To establish the biaxial strain in the (11-20) plane at which the density of Hf3TaNb2C6 (P-3m1) equaled 11.494 g/cm³ to within 0.040 g/cm³, a series of PET-MAD-S 1.6 calculations was run in UPET. Only the settings -2.4, -1.2, 0, +1.2 and +2.4 % were available for the calculations.

The first run, at +1.2 %, gave 11.288 g/cm³. The result was too low, so the next setting was taken on the side indicated by the relation that stretching a crystal usually lowers its density. -1.2 % was then calculated, giving 11.679 g/cm³. Drawing a straight line through the last two points gave an estimate of about -0.1 %. The nearest available setting was 0 %, which gave 11.485 g/cm³. With this value within the tolerance, the search ended.